## Selection among sheets that contain selenium by minimum direct gap

Among 10 sheets that contain selenium, which one has a minimum direct gap of 1.04 eV, to within 0.03 eV? Candidates are calculated one after the other with PBEsol in the unnamed plane-wave code. The table below lists the previously calculated mean nearest-neighbour distance for each of the candidates.

| candidate | mean nearest-neighbour distance (Å) |
|---|---|
| GeSe | 2.501 |
| Sc2P2Te2SeS3 | 2.375 |
| Sc3BiTe5Se | 2.804 |
| Sc2TeSeS | 2.628 |
| Sc2As2Te2SeS3 | 2.502 |
| In2SbAsTe3Se3 | 2.721 |
| Sc2Sb2Te2SeS3 | 2.664 |
| ScAsTeSe2 | 2.716 |
| Sb6Te4Se4S | 2.883 |
| As6Te4Se4S | 2.701 |

The selection of candidates is guided by earlier results for sheets that contain selenium, in which a larger mean nearest-neighbour distance mostly goes with a smaller minimum direct gap. For ScAsTeSe2, the first crystal considered, the calculation gives 0.28 eV. Since the result falls short of the target, the next candidate should have a smaller mean nearest-neighbour distance. Sc2P2Te2SeS3, at 2.375 Å, is selected and yields 1.18 eV. As the result is too high, a candidate with a larger mean nearest-neighbour distance is taken next. For GeSe (2.501 Å), the calculation gives 0.90 eV. No candidate remains to be evaluated within the expected interval. The results obtained and the selection rule place the mean nearest-neighbour distance of the wanted crystal between 2.375 Å and 2.501 Å, and no untried candidate lies there. The nearest value found was 1.18 eV, for Sc2P2Te2SeS3.